Screening films with (110) faces for a specified ionisation energy

To find a crystal with an ionisation energy of 6.203 eV, within 0.080 eV, among 12 films with (110) faces, the candidates are calculated successively with revPBE in GPAW. These calculations start from structures that had already been relaxed with PBEsol.

The candidates, together with their band gaps from earlier calculations, are listed below.

```
candidate         crystal structure                    film  band gap (eV)
Cd2Ge2BiAs3(110)                  –  8 Å, Bi at the surface           0.37
CsCl(110)                 CsCl type                   8.6 Å           4.34
ZrO2(110)                  I4_1/amd                   5.7 Å           3.76
Zn2TeSe(110)                      –  8 Å, Te at the surface           1.81
WSnTe2S2(110)                  Imm2                   5.4 Å           0.54
ScInN2(110)                  P4/mmm                   9.1 Å           0.15
AgGaS2(110)                   I-42d                   4.0 Å           2.59
GaP(110)                zinc blende                   9.6 Å           1.04
NaCl(110)                 rock salt                  15.8 Å           4.55
ZnSe(110)                         –  8 Å, Se at the surface           2.05
CdGeAs2(110)                      –  8 Å, As at the surface           0.61
Zn2SeO(110)                       –   8 Å, O at the surface           0.64
```

Earlier results for films with (110) faces show that those with a larger band gap mostly have a higher ionisation energy, and this guides the choice of candidates.

The first candidate is GaP(110), for which the ionisation energy comes out as 5.215 eV. This result is too low, so a crystal with a larger band gap is taken next: AgGaS2(110), with a band gap of 2.59 eV. It gives 6.169 eV. The result matches the target of 6.203 eV, so this crystal is the one sought.